# Target density of ZrGe3O8 (C222): scan in biaxial strain in the (100) plane

Target: density of ZrGe3O8 (C222) equal to 5.387 g/cm³ (tolerance 0.008 g/cm³). Varied: biaxial strain in the (100) plane. Method: PBEsol, VASP. The permitted settings are -3, -2, -1 and 0 %. No other values can be requested.

Run 1: 0 %, result 5.281 g/cm³.

-2 % is chosen next. The value so far is too low, and stretching a crystal usually lowers its density. The run with -2 % gives 5.386 g/cm³. The result matches 5.387 g/cm³ within the tolerance. The search ends after two runs.